We screen 16 crystals that contain germanium for a minimum direct gap of 1.0 eV, within 0.2 eV, calculating one candidate after another with HSE06 in the unnamed plane-wave code. The underlying structures come from a prior relaxation with r2SCAN. Known values of the mean atomic mass for the candidates:

| candidate | structure | mean atomic mass (u) |
|---|---|---|
| SiGeSn2O8 | Cmmm | 39 |
| Al2SiGeO7 | Cm | 24 |
| ZnGeAs2 | I-42d | 72 |
| Ca2SiGeN4 | I-4 | 30 |
| Si7GeC8 | R3m | 23 |
| TiGe3O8 | Pmmm | 33 |
| ZnAu2GeS4 | I-42m | 83 |
| Ga2SiGeO7 | Cm | 32 |
| HfGe2SnO8 | I-4 | 48 |
| HfGe5N8 | R-3m | 47 |
| Mg3Si2GeP6 | C2 | 32 |
| Zn3Si2GeP6 | C2 | 43 |
| Si3Ge11 | R3m | 63 |
| HfGe3O8 | Immm | 44 |
| ZrHfGe2O8 | I-4 | 45 |
| Hf2GeN4 | P-3m1 | 69 |

In crystals that contain germanium, earlier results link a higher mean atomic mass mostly to a smaller minimum direct gap. This trend guides which candidate comes next.

We start with Ga2SiGeO7, which gives 4.8 eV. Too high, so we move to a higher mean atomic mass: Hf2GeN4, with 69 u, gives 1.3 eV. The last two results, joined by a straight line, point to a mean atomic mass of about 72 u. The nearest candidate left is ZnGeAs2 (72 u), which gives 1.1 eV. The result meets the target of 1.0 eV within tolerance, and the search ends with this crystal after three runs.